To find which of 10 crystals of four elements reaches an electronic permittivity of 3.431 to within 0.100, candidates were calculated in turn using PBE as implemented in Quantum ESPRESSO 7.5.

For each candidate, the minimum direct gap had already been calculated. These values are as follows.

```
candidate	minimum direct gap (eV)
BaTi2PbO6 (I4mm)	2.2
Ba2ZrHfO6 (Fm-3m)	3.4
Mg2Zn2SeS3 (P3m1)	1.8
Cs2LiInCl6 (Fm-3m)	2.7
Ca2Zn2SeS3 (P3m1)	1.6
LiGeBO4 (I-4)	4.9
Ba2HfTiO6 (Fm-3m)	2.4
Ba3ZrSn2O9 (P4/mmm)	1.5
LaCuSeO (P4/nmm)	1.5
YAlGaN3 (Cm)	2.6
```

Among crystals of four elements, a larger minimum direct gap has in earlier results mostly gone with a lower electronic permittivity, which served as a guide in choosing the next candidate.

A calculation for Ba2HfTiO6, the first candidate, yields 5.438. As the value is above the target, Ba2ZrHfO6 is chosen next for its larger minimum direct gap of 3.4 eV, and it gives 4.721. The value being too high, the search turns to LiGeBO4, which has a larger minimum direct gap (4.9 eV). Its calculated value is 3.031. The search ended without a match. Taken together, the results and the rule that guided the search place the sought crystal at a minimum direct gap between 3.4 eV and 4.9 eV, yet none of the remaining candidates falls within that interval. The closest value obtained was that of LiGeBO4, at 3.031.